Which share of Ge replaced by Si gives Ge (diamond) a Grüneisen parameter of 0.557, within 0.030? Runs with PBEsol in Quantum ESPRESSO 7.5 settle it. Calculations are limited to the settings 12.5, 50, 87.5 and 100 %.

Starting point: 100 %, giving 0.412. With the starting setting at one end of the range giving too low a value, all remaining candidates lie on one side. Running 87.5 % gives 0.465.

A straight line through the last two results points to roughly 66 %. We take 50 %, the nearest setting available, and get 0.615. The target 0.557 is bracketed by the neighbouring settings 50 % and 87.5 %, but neither result is close enough, so the search stops without a hit. 50 % is closest at 0.615. Interpolating linearly yields about 64 %.